# A crystal with a chosen formation energy, picked from crystals of space group I422 that contain tellurium

Search over 10 crystals of space group I422 that contain tellurium for a formation energy of 0.17 eV/atom, within 0.04 eV/atom. Method: PBEsol. Program: VASP. One candidate per run. Mean nearest-neighbour distance for each candidate, from earlier calculations:

| candidate | mean nearest-neighbour distance (Å) |
|---|---|
| NaLiIn2Te4 | 2.974 |
| AlGaIn2Te4 | 2.972 |
| SrAl2Te4 | 2.755 |
| NaCuB2Te4 | 2.459 |
| NaAgB2Te4 | 2.467 |
| NaGa2TlTe4 | 2.837 |
| GaIn3Te4 | 2.987 |
| Al2PbTe4 | 2.750 |
| BaAl2Te4 | 2.769 |
| NaAuB2Te4 | 2.459 |

For crystals of space group I422 that contain tellurium, earlier results indicate that the formation energy is mostly lower where the mean nearest-neighbour distance is larger. The search uses this to decide which candidate to try. The search starts with NaGa2TlTe4. The result is −0.45 eV/atom. This is too low. The next candidate is NaAgB2Te4, whose mean nearest-neighbour distance is smaller, at 2.467 Å. It gives 0.11 eV/atom. Too low, so the search moves to a smaller mean nearest-neighbour distance. NaCuB2Te4 has 2.459 Å and gives 0.21 eV/atom. This is the crystal searched for. The search ends.